The aim is to identify one of 9 crystals that contain molybdenum with a maximum zone-centre phonon frequency without LO shift of 505.05 cm⁻¹, accurate to 10.00 cm⁻¹, and rVV10 calculations in the unnamed code are carried out candidate by candidate. Earlier calculations provide the volume per atom for every candidate, as summarised below.

| candidate | structure | volume per atom (Å³) |
|---|---|---|
| MoSe2 | R3m | 21.3 |
| PtMoSe4 | P-6m2 | 22.1 |
| NbMoTe4 | P-6m2 | 27.3 |
| Mo4Te3Se3S2 | P3m1 | 22.4 |
| MoSe3 | P2_1/m | 27.8 |
| MoO3 | P2_1/m | 12.9 |
| WMo3Te8 | Imm2 | 26.6 |
| Mo4Te7Se | P3m1 | 25.9 |
| MoS3 | P2_1/m | 24.3 |

The choice of candidates was guided by earlier results for crystals that contain molybdenum, in which a larger volume per atom is mostly accompanied by a lower maximum zone-centre phonon frequency without LO shift.

Calculated first, MoSe3 has a maximum zone-centre phonon frequency without LO shift of 350.46 cm⁻¹.

As the result falls short of the target, the search turns to a crystal with a smaller volume per atom, namely MoS3 (24.3 Å³), and obtains 510.57 cm⁻¹.

As this result meets the target within the tolerance, this crystal is the one being looked for, and the search was complete after two runs.